The question here is at which share of Te replaced by Se the lattice parameter a of PbTe (rock salt) reaches 6.271 Å, within 0.020 Å. We answer it with calculations using PBEsol in the unnamed code. Calculations are available only at the following settings: 0, 25, 50, 75 and 100 %.

The first run, at 0 %, gives 6.442 Å.

The first run was made at an extreme setting, and the result was above the target. Only one side of the range is left to try. With 50 % the value is 6.281 Å.

This is within the tolerance, so the search stops here.